## Search for a target density of states near the Fermi level among crystals that contain sulfur

Which of 16 crystals that contain sulfur has a density of states near the Fermi level of 0.341 states/eV per atom, within 0.020 states/eV per atom? The density of states near the Fermi level is calculated for one candidate at a time with HSE06 in the unnamed code. The volume per atom of each candidate, known from earlier calculations, is listed below.

```
candidate          volume per atom (Å³)
TeS3 (R-3c)                      20.693
Cu3AsSe3S (R3m)                  20.760
NbS (WC type)                    15.255
AlWS4 (Cmmm)                     18.912
CoNiS2 (R-3m)                    16.261
VS (NiAs type)                   12.870
La3Sb2S (P-3m1)                  31.448
VS2 (rutile)                     16.898
CdSnS2 (P4/mmm)                  22.290
NbS (NiAs type)                  15.248
FeCu3Se2S2 (Cmm2)                20.793
Sc3Sb2S (P-3m1)                  22.439
GaS (rock salt)                  17.744
HfS (NiAs type)                  16.842
BeCu3S4 (P-43m)                  16.640
Lu3Sb2S (P-3m1)                  25.193
```

For crystals that contain sulfur, earlier results indicate that the density of states near the Fermi level mostly falls as the volume per atom rises: a larger volume per atom usually means a lower density of states near the Fermi level. This informs the selection.

The first calculation, of Sc3Sb2S, yields 0.273 states/eV per atom.

Too low, so the search turns to a smaller volume per atom, choosing TeS3 (20.693 Å³), which gives 0.348 states/eV per atom.

This crystal is therefore the one sought, and the search ends.